**Matching a target band gap among crystals that contain phosphorus**

This brief searches 13 crystals that contain phosphorus for one whose band gap is 1.34 eV, to within 0.20 eV. Each candidate is calculated in turn with r2SCAN, using the unnamed plane-wave code. The candidates and their known values of the mean atomic mass are given below.

| candidate | mean atomic mass (u) |
|---|---|
| Mg3P2 (P-3m1) | 26.97 |
| CsP4F13 (I-4) | 27.99 |
| In4P3N (P-43m) | 70.78 |
| Al4P3N (R3m) | 26.86 |
| B4Sb3P (P-43m) | 54.94 |
| Na7Ag2P3 (C2/m) | 39.13 |
| B2PN (Cm) | 16.65 |
| AlInAsP (P3m1) | 61.92 |
| Na4Mg4Sb3P (Cm) | 48.79 |
| AlGaPN (Pm) | 35.42 |
| ZnInPTe (R3m) | 84.69 |
| NbPO5 (P4/nmm) | 29.12 |
| PNO (I2_12_12_1) | 20.33 |

For crystals that contain phosphorus, earlier results suggest that the mean atomic mass and the band gap tend to move in opposite directions. Candidates with a higher mean atomic mass are therefore expected to have a smaller band gap. For PNO, the first candidate, the calculated band gap is 5.81 eV. Too high. A higher mean atomic mass should help, so In4P3N (70.78 u) comes next and yields 0.00 eV. Next comes AlInAsP, whose mean atomic mass of 61.92 u is closest to the linear estimate of 59.14 u. Its result is 1.34 eV. With this result, the search has found its crystal after three runs.